**Locating a required band gap among films that contain barium**

The question is which of 13 films that contain barium has a band gap of 1.52 eV, within 0.10 eV. The band gap is calculated for one candidate at a time with PBEsol in Quantum ESPRESSO. The mean nearest-neighbour distance of each candidate is known from earlier calculations and is listed below.

\begin{tabular}{lrrr}
\hline
candidate & crystal structure & film & mean nearest-neighbour distance (Å) \\
\hline
BaSrTe2(110) & – & 10 Å, Sr at the surface & 3.268 \\
BaCa(110) & CsCl type & 16.4 Å & 3.922 \\
Ba2CuO3(001) & Immm & 12.9 Å & 2.181 \\
BaSr2La3(11-20) & – & 12 Å, Ba at the surface & 3.588 \\
BaTe(110) & rock salt & 12.3 Å & 3.400 \\
Ba2RuO4(001) & I4/mmm & 6.7 Å & 2.219 \\
BaCaS2(11-20) & R-3m & 6.3 Å & 2.847 \\
Ba2TlPCl2(11-20) & P-6m2 & 8.9 Å & 2.995 \\
BaSrZr2O6(100) & I-42m & 5.8 Å & 2.101 \\
BaWO4(001) & I4\_1/a & 6.3 Å & 1.931 \\
BaSiN2(001) & Cmce & 3.8 Å & 1.879 \\
BaMn2SbP(101) & – & 7 Å, Sb at the surface & 2.479 \\
BaZnO2(10-10) & P3\_121 & 11.9 Å & 2.068 \\
\hline
\end{tabular}

Among films that contain barium, earlier results indicate that a larger mean nearest-neighbour distance mostly goes with a smaller band gap. The search uses this as a guide. The first calculation concerns BaSr2La3(11-20). Its band gap comes out at 0.00 eV. As the value is too low, a candidate with a smaller mean nearest-neighbour distance is selected, namely BaCaS2(11-20), with 2.847 Å. Its result is 1.43 eV. The crystal thus meets the target of 1.52 eV, and the search concludes.